# Finding the biaxial strain in the (0001) plane that gives Co3Ni2Pd2 (R3m) a chosen strain normal to the plane

For Co3Ni2Pd2 (R3m), the question is at which biaxial strain in the (0001) plane the strain normal to the plane reaches 0.634 %, within 0.100 %. Calculations with EAM in LAMMPS 22 Jul 2025 answer it one run at a time. Only the following settings can be computed: -1.6, -0.8, +0.8 and +1.6 %.

Starting at +1.6 %, the calculation returns -1.260 %. With the current result too low, physics offers a clear hint: a crystal that is stretched in a plane usually gets thinner across it. Following that hint, the search moves to +0.8 %, which gives -0.623 %. A straight line through the last two runs reaches the target at about -0.78 %. The nearest available setting is -0.8 %, which gives 0.612 %. This is close enough to the target of 0.634 %, so the search stops after three runs.